For a set of 11 crystals of two elements, the task is to find one with a net spin moment per atom of 0.63 μB, within 0.08 μB. Candidates are calculated one by one with BLYP in SIESTA 5.4.2. The crystal structures had been relaxed with PBE before these calculations. Earlier calculations give the following values of density of states near the Fermi level for the candidates.

```json
[
  {"candidate": "FeB", "structure": "Pnma", "DOS within 0.2 eV of the Fermi level (states/eV per atom)": 0.81},
  {"candidate": "Fe3Ge", "structure": "Cu3Au type", "DOS within 0.2 eV of the Fermi level (states/eV per atom)": 0.75},
  {"candidate": "Ni3Cu", "structure": "Cmmm", "DOS within 0.2 eV of the Fermi level (states/eV per atom)": 1.28},
  {"candidate": "CrSe", "structure": "NiAs type", "DOS within 0.2 eV of the Fermi level (states/eV per atom)": 0.54},
  {"candidate": "Fe4Co", "structure": "R-3m", "DOS within 0.2 eV of the Fermi level (states/eV per atom)": 0.51},
  {"candidate": "FeCu3", "structure": "Fm-3m", "DOS within 0.2 eV of the Fermi level (states/eV per atom)": 0.56},
  {"candidate": "Fe4Pt", "structure": "R-3m", "DOS within 0.2 eV of the Fermi level (states/eV per atom)": 0.74},
  {"candidate": "FeNi3", "structure": "Cu3Au type", "DOS within 0.2 eV of the Fermi level (states/eV per atom)": 0.74},
  {"candidate": "GaRu3", "structure": "P6_3/mmc", "DOS within 0.2 eV of the Fermi level (states/eV per atom)": 1.41},
  {"candidate": "Fe4Co", "structure": "I4/m", "DOS within 0.2 eV of the Fermi level (states/eV per atom)": 0.52},
  {"candidate": "Ni3Cu", "structure": "I4/mmm", "DOS within 0.2 eV of the Fermi level (states/eV per atom)": 1.25}
]
```

Earlier results for crystals of two elements show that those with a higher density of states near the Fermi level mostly have a smaller net spin moment per atom. This was used to guide the choice of the next candidate.

We start with Fe3Ge, which gives a net spin moment per atom of 1.62 μB. The result is above the target, so we choose a crystal with a higher density of states near the Fermi level, namely Ni3Cu (I4/mmm) (1.25 states/eV per atom). It gives 0.38 μB. Because this is too low, we move to a lower density of states near the Fermi level and calculate FeB, whose density of states near the Fermi level is 0.81 states/eV per atom. This gives 0.61 μB. This is within the tolerance, and the search ended after three runs with this crystal.